The biaxial strain in the (001) plane is varied until the volume per atom of BaSrTi2O6 (Amm2) equals 12.8 Å³ to within 0.1 Å³. Each run is a calculation with PBEsol in VASP 6.6.1. Runs can be carried out at 0, +1, +2 and +3 % only.

At 0 %, the starting point, the calculation returns 12.2 Å³. At this stage the result is too low. It is known that stretching a crystal usually gives it more volume. The search therefore moves to +1 %, where the calculated value is 12.4 Å³. The straight line through the two latest results crosses the target at about +3.0 %. Accordingly, the next run is made at +3 %, the closest available setting. It gives 12.8 Å³. With 12.8 Å³ at +3 %, the target is reached, and no further runs are required.

The runs described above are listed below in the order in which they were performed.

```
strain (%)  volume per atom (Å³)
0                           12.2
1                           12.4
3                           12.8
```